For Ga3InTe4 (P3m1), the strain along [1-100] under uniaxial stress giving a volume per atom of 31.296 Å³, within 0.030 Å³, was sought. The runs used PBE+D3(BJ) in GPAW. Runs were available for -2, -1, 0, +1 and +2 %, and only for these.

The search began at 0 %, which gave 30.988 Å³. It is known that stretching a crystal usually gives it more volume. With the value too low, +2 % was chosen next and gave 31.283 Å³. This lay close enough to 31.296 Å³, and the search was ended after two runs.